**The minimum direct gap of crystals that contain indium: a targeted screening**

The task is to find, among 13 crystals that contain indium, a crystal with a minimum direct gap of 1.1 eV to within 0.1 eV. Each candidate is calculated in turn with LDA in FLEUR. The calculations start from structures that had already been relaxed with PBEsol. The table below gives the known mean atomic mass of each candidate.

\begin{tabular}{lrr}
\hline
candidate & structure & mean atomic mass (u) \\
\hline
Sc2Al2InN5 & R-3m & 32.9 \\
Al3InAs3P & Pm & 56.4 \\
ZnAlInO4 & R3m & 38.7 \\
Al2InP3 & P3m1 & 43.6 \\
AlGaIn2O6 & P-6m2 & 42.2 \\
YAlInN3 & P3m1 & 45.5 \\
In2O3 & R-3c & 55.5 \\
YScIn2N4 & R-3m & 52.4 \\
K2NaInF6 & Fm-3m & 33.0 \\
GaIn3O6 & R3 & 51.0 \\
GaIn3P4 & P-4m2 & 67.3 \\
InAlSb2 & P-4m2 & 96.3 \\
ScInO3 & P3m1 & 41.6 \\
\hline
\end{tabular}

Previous results for crystals that contain indium suggest that their minimum direct gap mostly falls as the mean atomic mass rises, being smaller where the mean atomic mass is higher. This relation guided which candidates were tried. For the first candidate, Al2InP3, the calculation gives 1.7 eV. This is too high, so a crystal with a higher mean atomic mass comes next: YScIn2N4, whose mean atomic mass is 52.4 u. It gives 1.3 eV. From the last two results, a linear estimate suggests a mean atomic mass of about 56.8 u. Among the remaining crystals, Al3InAs3P (56.4 u) lies nearest and gives 1.1 eV. This crystal therefore meets the target of 1.1 eV, which completes the search after three runs.